### A search of mercury-doped crystals for a specified substitution energy

The task was to identify which of 12 mercury-doped crystals has a substitution energy of 1.9 eV within 0.1 eV. The substitution energy was computed successively for individual candidates with MACE-MPA-0 in MACE. As a starting point, the table below lists the distance to the site's neighbours of each candidate as obtained in earlier calculations.

```
candidate       crystal structure                      defect  mean distance to neighbours (Å)
Zn4CdTe4Se                   Imm2  Hg-doped, cell of 50 atoms                             2.80
Al7Si                      P4/mmm  Hg-doped, cell of 64 atoms                             2.90
InSb                  zinc blende  Hg-doped, cell of 32 atoms                             2.84
Ba3Na2SrLi2H12              P-4m2  Hg-doped, cell of 40 atoms                             2.03
Al3Ru2                     I4/mmm  Hg-doped, cell of 25 atoms                             2.87
MgAl2S4                      Pnma  Hg-doped, cell of 28 atoms                             2.50
Li3TlTe3                    Pm-3m  Hg-doped, cell of 28 atoms                             2.97
Ga2In2SbAs3                   R3m  Hg-doped, cell of 32 atoms                             2.68
InTlTe2                    I4/mcm  Hg-doped, cell of 32 atoms                             3.66
Al2Ga3As5                    Imm2  Hg-doped, cell of 30 atoms                             2.65
AlGaIn2Sb3As                   Cm  Hg-doped, cell of 32 atoms                             2.77
Ga2InN3                      P3m1  Hg-doped, cell of 24 atoms                             2.24
```

Earlier results for mercury-doped crystals show that those with a larger distance to the site's neighbours mostly have a lower substitution energy. This trend was used to guide the choice among the candidates. The first candidate, Hg-doped Al3Ru2, gives a substitution energy of 2.8 eV. With the value above the target, the search moved to Hg-doped Li3TlTe3, a crystal with a larger distance to the site's neighbours (2.97 Å), which gives 0.2 eV. Fitting a straight line to the last two points, the target corresponds to a distance to the site's neighbours near 2.90 Å. Hg-doped Al7Si, at 2.90 Å, is the nearest candidate left and yields 0.3 eV. With the target set at 1.9 eV, the search did not yield a matching crystal. The rule applied throughout, together with the results obtained, constrains the distance to the site's neighbours of the wanted crystal to lie between 2.87 Å and 2.90 Å. None of the candidates not yet examined falls in this window, and the best approximation remains Hg-doped Al3Ru2, with 2.8 eV.